## Li3P (P6_3/mmc): choosing the biaxial strain in the (0001) plane to reach a given density

To find the biaxial strain in the (0001) plane that gives Li3P (P6_3/mmc) a density of 1.560 g/cm³ within 0.006 g/cm³, I ran a series of PBEsol calculations with VASP. Only a fixed set of settings could be run, namely -2, -1, 0, +1 and +2 %.

My first calculation was made at 0 % and gave 1.500 g/cm³.

It is known that stretching a crystal usually lowers its density. Because the current value was too low, this pointed to -2 % as the next setting, and the run there gave 1.559 g/cm³.

Since this value lies within the tolerance, no further runs were needed, and the search took two runs in total.